The question is which of 15 crystals of four elements has an electronic permittivity of 3.29, within 0.20. I calculate the electronic permittivity for one candidate at a time with PBEsol in Quantum ESPRESSO 7.5. Before starting, I collect the known minimum direct gap of each candidate from earlier calculations in a table.

| candidate | minimum direct gap (eV) |
|---|---|
| NaLaZr2O6 (Imm2) | 3.9 |
| Zn3CdSeS3 (Pm) | 1.5 |
| CaLi2GeO4 (I-42m) | 4.4 |
| CsCdI2Br (Pmmm) | 1.3 |
| HfSiGe4N8 (R3m) | 1.9 |
| LiTiAlPd (F-43m) | 1.3 |
| Si2GeSnO8 (Immm) | 2.5 |
| Sr2TaBiO6 (R-3) | 2.4 |
| Sc2AlInN4 (Cm) | 1.5 |
| Cs2NaYBr6 (Fm-3m) | 4.2 |
| KNaZrN2 (P-4m2) | 1.8 |
| BaSrTi2O6 (P4mm) | 2.2 |
| SrC2S2N2 (C2/c) | 3.7 |
| Na2CaOF2 (P4/mmm) | 2.2 |
| LaMg2Te3F (P-6m2) | 1.4 |

I guide the choice by a trend seen in earlier results for crystals of four elements: those with a larger minimum direct gap mostly have a lower electronic permittivity.

For the first candidate, LaMg2Te3F, the result is 8.83.

Since the result exceeds the target, I choose Si2GeSnO8, with a larger minimum direct gap of 2.5 eV. It yields 4.01.

With the result above the target, I go to a larger minimum direct gap and calculate SrC2S2N2 (3.7 eV). It gives 3.58.

The value is above the target. I move to NaLaZr2O6, whose minimum direct gap is larger (3.9 eV), and obtain 4.83.

The result for NaLaZr2O6 went against the expected direction, so the minimum direct gap is not all that matters. I carry on with the search. Since the result exceeds the target, I choose Cs2NaYBr6, with a larger minimum direct gap of 4.2 eV. It yields 3.18.

The result is close enough to 3.29, so this crystal is my answer.